Aim: find the pressure at which TaVO5 (Cmmm) has a lattice parameter b of 8.8947 Å (tolerance 0.0100 Å). Method: r2SCAN, run in the unnamed code. We are restricted to 0, 1.5, 3, 4.5 and 6 GPa. Any other setting cannot be run.

Run 1, at 0 GPa, gives 9.1610 Å. 3 GPa next, because the value is too high and pressure usually shortens the lattice parameters. Result: 9.0285 Å. A straight line through the last two runs reaches the target at about 6.0 GPa. Nearest available setting is 6 GPa, which gives 8.8899 Å. Inside the tolerance, so search finished. Total: three runs.

All runs described above are listed below in the order in which they were made.

```
pressure (GPa)   b (Å)
0               9.1610
3               9.0285
6               8.8899
```